AlIn3P4 (P-43m): adjusting the biaxial strain in the (001) plane to reach a given in-plane stress

In this exercise we ask at which biaxial strain in the (001) plane the in-plane stress of AlIn3P4 (P-43m) reaches 2.129 GPa, within 0.200 GPa. We answer the question with WC calculations in GPAW 26.7.0. The set of possible settings is fixed: runs can be made at -2.4, -1.2, +1.2 and +2.4 %, but not at any other value.

At −1.2 %, where we start, the calculation gives −1.211 GPa. Since the value is too low and more stretching needs more tensile stress, there is no need to test settings on the other side. The next run, at +2.4 %, produces 2.161 GPa. That is close enough to the target of 2.129 GPa, and the search stops after two runs. For an exact value of 2.129 GPa, interpolation between the runs gives a setting of about +2.37 %.